At which strain along [100] under uniaxial stress does the volume per atom of SiO2 (rutile) reach 8.026 Å³, within 0.004 Å³? Calculations with PBE in Quantum ESPRESSO 7.5 are used to find it. The choice of setting is restricted to -0.75, 0, +0.75 and +1.5 %.

Run 1, at 0 %: 8.056 Å³.
The search moves to −0.75 %, because the value is too high and stretching a crystal usually gives it more volume. At −0.75 % the result is 8.026 Å³.
This is within the tolerance, and the search ends after two runs.